Screening crystals that contain sodium for a chosen density

Out of 12 crystals that contain sodium, which one has a density of 4.277 g/cm³ within 0.100 g/cm³? Candidates are calculated one at a time with PBE in GPAW 26.7.0 to answer this.

For all candidates the mean atomic mass is known in advance, as shown in the following table.

```
candidate	mean atomic mass (u)
Rb2NaYF6 (Fm-3m)	39.68
NaLiPdH4 (I-4m2)	20.05
Na2AgSb (Cmcm)	68.90
KNa3O2 (Pn-3m)	23.34
NaBiSeS (I4_1md)	85.75
NaIn (Fd-3m)	68.91
NaLiS2 (P3m1)	23.51
Na3LiC4 (Pmm2)	15.49
Na6GeTe (P-6m2)	42.27
Na3AsSe4 (P-42_1c)	57.47
NaAuCl2 (P3m1)	72.72
Na2Ca2SbAs (Pmm2)	53.80
```

Earlier results for crystals that contain sodium show that those with a higher mean atomic mass mostly have a higher density, which helps guide the choice of the next candidate.

The search begins with Rb2NaYF6, for which the density is 3.631 g/cm³.

That is too low, so the next candidate should have a mean atomic mass that is higher: Na2Ca2SbAs, with 53.80 u. It gives 3.099 g/cm³.

The result for Na2Ca2SbAs moved away from the target, against the rule of thumb, so the mean atomic mass is evidently not all that matters. The search continues regardless. As the result lies below the target, the search continues with NaAuCl2, where the mean atomic mass is higher at 72.72 u, and obtains 4.273 g/cm³.

This is the one we were after, which ends the search after three runs.